**Finding the pressure that gives Au (fcc) the wanted product of resistivity and mean free path**

We want to know at what pressure the product of resistivity and mean free path of Au (fcc) comes to 8.491 ×10⁻¹⁶ Ω m², give or take 0.010 ×10⁻¹⁶ Ω m². To find out, we run PBE in Quantum ESPRESSO 7.5. The settings we are able to run are 0, 2, 4 and 8 GPa, and no others.

The first setting is 0 GPa, which gives 8.652 ×10⁻¹⁶ Ω m². The first run used the setting at one end of the range, and its result was already too high. That leaves only the settings on one side, so the next run uses 2 GPa, which gives 8.568 ×10⁻¹⁶ Ω m². A linear estimate from the last two runs points to about 3.8 GPa. We take 4 GPa, the closest available setting, and get 8.491 ×10⁻¹⁶ Ω m². This is within the tolerance of the target, so the search stops here.